For GeO2 (rutile), the strain along [001] under uniaxial stress is sought at which the mean nearest-neighbour distance comes to 1.8814 Å (within 0.0010 Å). Calculations with PBEsol in GPAW were used for this. Calculations can be carried out at -3, -2, -1 and 0 % only.

A first calculation was made at 0 %, giving 1.8900 Å. The value so far is too high. Since stretching a crystal usually moves its atoms apart, the next run uses −2 %, which gives 1.8738 Å. From a straight line through the two most recent results, the target should be met near −1.1 %. The run was made at −1 %, the nearest possible setting, giving 1.8818 Å. The target of 1.8814 Å is thus met within tolerance, and the search stops here.